A target bulk modulus of 67.0 GPa for Ge (diamond), within 0.5 GPa, is approached by varying the strain along [111] under uniaxial stress, with each run computed using PBEsol in Quantum ESPRESSO. Runs could be performed at -2.4, -1.2, 0, +1.2 and +2.4 % only.

A value of 70.1 GPa results from the initial calculation at -1.2 %.

This exceeds the target, and with only one run available the direction of change is unknown. A run at 0 % gives 67.3 GPa. The target of 67.0 GPa is thus met within the tolerance, and no further runs were required.